We asked at which pressure the change in volume per atom of TaNb2AsO10 (Pm) reaches −4.36 %, to within 0.30 %, and answered this with PET-MAD-S 1.6 calculations in UPET. Only the settings 4, 8, 12 and 16 GPa are accessible in these calculations.

We started at 4 GPa, which gives −2.47 %.

Because the first run was made at an extreme setting and its value came out too high, the search can move in one direction only. With 12 GPa, the result is −6.23 %.

The linear estimate based on the last two runs is about 8.0 GPa. At 8 GPa, the nearest setting available, the result is −4.49 %.

This value is close enough to the target of −4.36 %, and no further runs are needed.